### Biaxial strain in the (001) plane as a control on the volume per atom of TiTa (Cmmm)

The question here concerns TiTa (Cmmm): for what biaxial strain in the (001) plane is its volume per atom equal to 17.59 Å³, within 0.02 Å³? I address it with rSCAN, as implemented in VASP 6.6.1. Calculations are available only at the following settings: 0, +1, +2 and +3 %.

The run at 0 %, with which I began, gives 17.48 Å³.
The value so far is too low. Since stretching a crystal usually gives it more volume, I move to +1 %, which gives 17.60 Å³.
The result falls within the tolerance, and two runs were enough to reach it.